The question here is the biaxial strain in the (0001) plane at which ZnO (wurtzite) attains a density of 5.618 g/cm³, within 0.005 g/cm³, and it is answered by calculations with WC in SIESTA 5.4.2. Runs could be performed at -0.8, 0, +0.8 and +1.6 % and at no other settings.

A first calculation at +0.8 % gives 5.651 g/cm³. The value so far was too high. Since stretching a crystal usually lowers its density, the next run moved to +1.6 %, which gave 5.620 g/cm³. That result is within the tolerance, and no further runs were needed.